My aim was to find a crystal among 10 crystals that contain bromine with a volume per atom of 26.2 Å³, allowing a deviation of 0.6 Å³. Each candidate was calculated separately with PET-MAD-S 1.6 in UPET.

Before calculating anything, I listed the known mean atomic mass of every candidate.

| candidate | structure | mean atomic mass (u) |
|---|---|---|
| InBr | Cmcm | 97 |
| Y2Br3Cl3 | Pm | 65 |
| KAs4BrO6 | P6/mmm | 43 |
| Ni2BrN | P3m1 | 53 |
| Na2Li2AsBr | R3m | 36 |
| K2SnBr6 | P4/mnc | 75 |
| CuAg2Br3 | P-3m1 | 86 |
| KAgPdBr4 | Pmmm | 82 |
| Na8Tl2Br2Cl3F5 | Pm | 48 |
| Na3Li3CdBr8 | C2/m | 56 |

Earlier results for crystals that contain bromine show that those with a higher mean atomic mass mostly have a larger volume per atom. I used this to guide my choice.

I began the search with KAs4BrO6 and obtained 18.1 Å³. Since the result was below the target, I moved to a higher mean atomic mass and tried K2SnBr6 (75 u), which gave 33.0 Å³. From a linear estimate based on the last two results, the target should lie near a mean atomic mass of 60 u. The closest remaining candidate was Na3Li3CdBr8, at 56 u, which gave 25.2 Å³. To bring the result up, I went to Y2Br3Cl3, which has a higher mean atomic mass (65 u). Its result was 28.9 Å³. In the end, the search gave no crystal in the range I needed. My results and the search rule placed the wanted mean atomic mass between 56 u and 65 u, and none of the candidates still open to me has a value there. The nearest result I obtained belongs to Na3Li3CdBr8, with 25.2 Å³.